# BAs (zinc blende): finding the right strain along [001] under uniaxial stress for a target minimum direct gap

Here's the question. At what strain along [001] under uniaxial stress does the minimum direct gap of BAs (zinc blende) reach 3.963 eV, within 0.010 eV? We answer it with HSE06@PBE calculations in GPAW. We didn't relax the structures in this step. They'd been relaxed with PBEsol before. We can't pick any setting we like. We can run at 0, +0.8, +1.6 and +2.4 %, and only there.

At 0 %, the result is 4.106 eV. That's our starting point.

Too high at the extreme setting. So we can drop that end and look only the other way. +1.6 % is next. The result is 3.986 eV.

Still short of the target. We go further, to +2.4 %. There it's 3.929 eV.

So the search ends without a match. The target is 3.963 eV. It sits between +1.6 % and +2.4 %. There is no setting between those two. The best we have is +1.6 %, which gives 3.986 eV. A linear estimate puts the target at about +1.92 %.